Using SIESTA 5.4.2 and WC, we look for the biaxial strain in the (0001) plane at which the calculated density of Al4C3 (R-3m) equals 2.861 g/cm³, allowing a deviation of 0.010 g/cm³. Only -1.5, 0, +1.5 and +3 % are available as settings for the runs, and any answer must be chosen from among them.

A first run at 0 % gives a value of 2.935 g/cm³.

Since the value is too high and stretching a crystal usually lowers its density, there is no need to test settings on the other side. The next run, at +1.5 %, produces 2.861 g/cm³. That is close enough to the target of 2.861 g/cm³, and the search stops after two runs.